Crystals that contain gallium with a chosen minimum optical phonon frequency

We search 16 crystals that contain gallium for a minimum optical phonon frequency of 123.01 cm⁻¹, within 4.00 cm⁻¹. The calculations use PBEsol in VASP. One candidate is done at a time.

Each candidate has a known volume per atom from earlier work. The values are these:

```json
[
  {"candidate": "GaCu6Sb (Pmm2)", "volume per atom (Å³)": 13.120},
  {"candidate": "GaIn3P4 (Amm2)", "volume per atom (Å³)": 24.020},
  {"candidate": "GaInBN3 (Imm2)", "volume per atom (Å³)": 10.425},
  {"candidate": "AlGaAu (half-Heusler)", "volume per atom (Å³)": 18.177},
  {"candidate": "GaAuTe2 (I-42d)", "volume per atom (Å³)": 29.487},
  {"candidate": "Ga2O3 (P3_121)", "volume per atom (Å³)": 13.299},
  {"candidate": "GaAl3As4 (R3m)", "volume per atom (Å³)": 22.881},
  {"candidate": "ScGa2Ni2 (I4/mmm)", "volume per atom (Å³)": 14.643},
  {"candidate": "Ga4InP5 (I-4)", "volume per atom (Å³)": 21.048},
  {"candidate": "TiGaNi2 (Heusler)", "volume per atom (Å³)": 12.251},
  {"candidate": "Sc2GaInO6 (P-3m1)", "volume per atom (Å³)": 12.183},
  {"candidate": "ZnGa2S4 (I-42m)", "volume per atom (Å³)": 20.207},
  {"candidate": "Ga2Sb2As3P (Pm)", "volume per atom (Å³)": 25.614},
  {"candidate": "Al3GaSb4 (Amm2)", "volume per atom (Å³)": 29.162},
  {"candidate": "ZnGa2S4 (P-42m)", "volume per atom (Å³)": 20.182},
  {"candidate": "TaGaNi2 (Heusler)", "volume per atom (Å³)": 12.877}
]
```

For crystals that contain gallium, a larger volume per atom mostly goes with a lower minimum optical phonon frequency. We use this to pick the next candidate.

The search begins with ZnGa2S4 (P-42m), whose minimum optical phonon frequency is 97.51 cm⁻¹.

Too low. Next comes a crystal with a smaller volume per atom, ScGa2Ni2 (14.643 Å³). Result: 121.18 cm⁻¹.

This is the crystal that was sought.